Worked exercise: using rSCAN in VASP 6.6.1, determine the biaxial strain in the (0001) plane for which the mean nearest-neighbour distance of TiPt6Si2 (P-6) equals 2.4906 Å to within 0.0030 Å. The calculations can be carried out only at the following settings: -3, -2, -1 and 0 %.

At -3 % the calculation gives 2.4342 Å.

Our value is too low at this stage. Since stretching a crystal usually moves its atoms apart, the next setting to try is -1 %, and it gives 2.4735 Å.

A linear estimate from the last two runs puts the target at roughly -0.1 %. The nearest setting we can use is 0 %, and there the result is 2.4918 Å.

This is within the tolerance, so the search stops here.